This section looks for one among 12 crystals with the Heusler structure with a density of 8.367 g/cm³, within 0.200 g/cm³. Candidates are calculated one at a time with r2SCAN in VASP. The candidates and their known values of mean atomic mass are shown below.

| candidate | mean atomic mass (u) |
|---|---|
| Al2PtIr | 110.32 |
| NaSrIn2 | 85.06 |
| HfNi2Sn | 103.65 |
| TiNi2Sn | 70.99 |
| MnAg2Sn | 97.35 |
| Al2RhRu | 64.49 |
| Mg2PdPt | 87.53 |
| CuPd2Ge | 87.25 |
| ZrNi2Sn | 81.83 |
| LiCo2Ge | 49.36 |
| LaInAg2 | 117.37 |
| Ni2WSn | 104.98 |

The choice is guided by earlier results. For crystals with the Heusler structure, those with a higher mean atomic mass mostly show a higher density.

The first calculation is for Al2PtIr. Its density is 13.131 g/cm³.

This is too high. So the next candidate should have a lower mean atomic mass. It is TiNi2Sn, with a mean atomic mass of 70.99 u. It gives 8.431 g/cm³.

The value is close enough to 8.367 g/cm³. This crystal is therefore the answer.